A search by minimum direct gap among crystals of three elements

This search goes through 15 crystals of three elements to find a minimum direct gap of 1.329 eV, within 0.200 eV. We calculate the minimum direct gap with r2SCAN in the unnamed plane-wave code for one crystal at a time. The following table collects the formation energy of the candidates, as earlier calculations give it.

| candidate | structure | formation energy (eV/atom) |
|---|---|---|
| In3AsP2 | Imm2 | -0.38 |
| Zr2Pb3O7 | I4/mmm | -2.38 |
| LiNbO3 | R-3c | -2.77 |
| Na2HCl | R-3m | -1.15 |
| HfSiSe4 | I4_1/amd | -0.84 |
| ScInN2 | P4/mmm | -1.00 |
| Zr3GeO8 | P4/mmm | -2.97 |
| CrBiO3 | R3c | -1.84 |
| AlGa5As6 | R3 | -0.48 |
| Mg4Te3S | Cm | -1.17 |
| AlInO3 | R3c | -2.52 |
| YScO3 | R32 | -3.81 |
| In2Ge3O6 | I4/mmm | -0.94 |
| GaIn3O6 | R3 | -1.87 |
| CsMgF3 | cubic perovskite | -3.46 |

Earlier results for crystals of three elements show that those with a higher formation energy mostly have a smaller minimum direct gap, and this guides the choice of the next candidate.

We begin with In3AsP2 and obtain 0.679 eV.

The value falls short, so the search moves to a lower formation energy. HfSiSe4, at -0.84 eV/atom, returns 1.310 eV.

The crystal thus fulfils the condition, and the search ends after two runs.